**Which crystal fits? A target minimum direct gap among crystals that contain oxygen**

There are 10 crystals that contain oxygen to choose from. We look for one with a minimum direct gap of 3.11 eV, within 0.10 eV. The minimum direct gap is calculated with HSE06@PBE in GPAW, one candidate at a time. The crystal structures were relaxed beforehand with PBE+D3(BJ).

We already have the mean atomic mass of each candidate. The table shows these values.

| candidate | mean atomic mass (u) |
|---|---|
| MgCdSnO3 (P4mm) | 50.6 |
| HfSb2H2O6 (P-3m1) | 47.3 |
| CdPbO2 (P2_1/m) | 87.9 |
| Hg3B2O6 (R-3c) | 65.4 |
| Hg2GeO4 (Fddd) | 76.8 |
| LaBiI2O2 (P4mm) | 105.6 |
| RbKBr2O8 (R3m) | 34.4 |
| SnPb3O4 (Pm) | 100.5 |
| Nb2O5 (Pbam) | 38.0 |
| ZnO (P4_2/mnm) | 40.7 |

Among crystals that contain oxygen, a higher mean atomic mass mostly goes with a smaller minimum direct gap. This is known from earlier results. It guides the choice of candidates.

1. The first candidate is Nb2O5. Its minimum direct gap comes out as 4.48 eV.
2. Too high. We move to a higher mean atomic mass and choose Hg3B2O6 (65.4 u). The result is 3.75 eV.
3. A linear estimate from the last two results points to a mean atomic mass near 89.4 u. The closest remaining candidate is CdPbO2 (87.9 u). The result is 1.68 eV.
4. By a straight line through the last two results, we need a mean atomic mass of about 72.4 u. Hg2GeO4 has 76.8 u, the nearest value left. Its result is 2.07 eV.

Look at the range of mean atomic mass that the search points to. It runs from 65.4 u to 76.8 u. This range follows from the results so far and from the rule that guided the search. None of the remaining candidates lies in it. Of all crystals tried in the four runs, Hg3B2O6 came nearest, at 3.75 eV. So the search ends without finding the wanted crystal.